## The longitudinal speed of sound across crystals of space group R-3m and the search for a target value

We have 11 crystals of space group R-3m. We want one with a longitudinal speed of sound of 4.2 km/s, give or take 0.1 km/s. Each candidate is calculated in turn with PBEsol in the unnamed plane-wave code.

Earlier calculations give the volume per atom of each candidate. The table lists these values.

| candidate | volume per atom (Å³) |
|---|---|
| Pb2SeS | 27.027 |
| AlIn3N4 | 11.488 |
| SiSn | 26.693 |
| Nb2V3Mo | 15.239 |
| SiC4 | 7.525 |
| Al2AsP | 16.974 |
| Ti3Co4Rh | 12.275 |
| MgGa3Ni4 | 12.190 |
| SiGe | 21.278 |
| Mg2SeS | 18.788 |
| LaHfN2 | 13.974 |

For crystals of space group R-3m, volume per atom and longitudinal speed of sound tend to move in opposite directions. A larger volume per atom mostly means a lower longitudinal speed of sound. This trend steers the search.

First candidate: SiGe, with a longitudinal speed of sound of 6.3 km/s. Too high. The next choice is SiSn, whose volume per atom is larger, at 26.693 Å³. Its result is 4.2 km/s. This crystal is the one sought. The search took two runs.